I wanted one of 10 crystals that contain platinum with a density of 13.9 g/cm³, within 0.5 g/cm³. The candidates were calculated one by one with PBE in VASP 6.6.1. The table lists the mean atomic mass of each candidate, which was known beforehand:

| candidate | mean atomic mass (u) |
|---|---|
| Sr2FePtO6 (P4/mmm) | 52.22 |
| CoNiPt (Imm2) | 104.24 |
| Rb2PtS2 (Immm) | 86.03 |
| Pt4Ir (I4/m) | 194.51 |
| NiPdPt2 (Pmmm) | 138.82 |
| Pt6BiSb (I4mm) | 187.65 |
| AlPt2 (I4/mmm) | 139.05 |
| Rb2PtBr6 (Fm-3m) | 93.94 |
| Al2Cu5Pt (R-3m) | 70.85 |
| TiAlCoPt (Pmmm) | 82.22 |

Looking at earlier results for crystals that contain platinum, those with a higher mean atomic mass tend to have a higher density. I used that to pick candidates.

The first calculation is for AlPt2. It gives 15.5 g/cm³.

That's too high, so next is a crystal with a lower mean atomic mass: NiPdPt2, at 138.82 u. It gives 15.9 g/cm³.

NiPdPt2 went in the opposite direction to what the mean atomic mass suggested, so the mean atomic mass is only a rough guide. Since the result is above the target, I picked a crystal with a lower mean atomic mass, CoNiPt with 104.24 u, and got 13.7 g/cm³.

This crystal fits 13.9 g/cm³, which means the search is over after three runs.